The aim here is to find the thickness of a film with (110) faces at which the density of states near the Fermi level of Co (fcc) reaches 0.932 states/eV per atom within 0.008 states/eV per atom, using r2SCAN calculations in the unnamed code. Each structure entered these calculations after a prior relaxation with PBE. Runs are available at 5, 6.2, 7.5 and 8.7 Å and at no other settings, which means the setting in question can only be one of these.

The search begins at 8.7 Å, where the result is 0.884 states/eV per atom. With the first run placed at an extreme setting and its result too low, the remaining choices all lay on one side of it. The search therefore continued with 7.5 Å, and the result there was 0.934 states/eV per atom. The target of 0.932 states/eV per atom is reached at 7.5 Å, which gives 0.934 states/eV per atom, after two runs.